It was to be determined at which pressure the volume per atom of Ta2O5 (I4/mmm) comes to 18.510 Å³ within 0.040 Å³. Calculations were performed with GPAW 26.7.0 at the PBE level. The accessible settings are restricted to 0, 1.5, 3, 4.5 and 6 GPa, and no runs are possible at any other value.

The first run, at 0 GPa, gave 19.285 Å³. A value that is too high has been obtained up to this point. Since pressure lowers the volume per atom, the setting 3 GPa is selected next, and the result is 18.887 Å³. A straight line through the last two runs reaches the target at about 5.8 GPa. The nearest available setting, 6 GPa, was used next and gave 18.512 Å³. The tolerance is met, and the search is concluded with three runs in total.